**Screening crystals of space group P4/mmm to match a target density**

In this example we had 10 crystals of space group P4/mmm and wanted to find one with a density of 6.366 g/cm³, within 0.200 g/cm³. We calculated the density with PBE in the unnamed plane-wave code, one candidate at a time.

To guide the search, we used the mean atomic mass, which was already known for all candidates. The table below gives it.

| candidate | mean atomic mass (u) |
|---|---|
| GaIn3SbN | 91.7 |
| Zn2SeS | 60.4 |
| TaC2 | 68.3 |
| LiH3 | 2.5 |
| Na2Cl3 | 30.5 |
| K2Be2Pt | 58.3 |
| TiMo3Ge8 | 76.4 |
| Bi2Te5 | 150.9 |
| GaSb4 | 111.4 |
| Tl2S3 | 101.0 |

We used a trend seen in earlier results for crystals of space group P4/mmm: those with a higher mean atomic mass mostly had a higher density. This guided which candidate we picked. Our first calculation was for Tl2S3, which gave 5.744 g/cm³. The result was below the target. We therefore picked GaSb4, with a higher mean atomic mass of 111.4 u, and got 6.255 g/cm³. The value lay within the tolerance, so this crystal was the one, and the search was complete after two runs.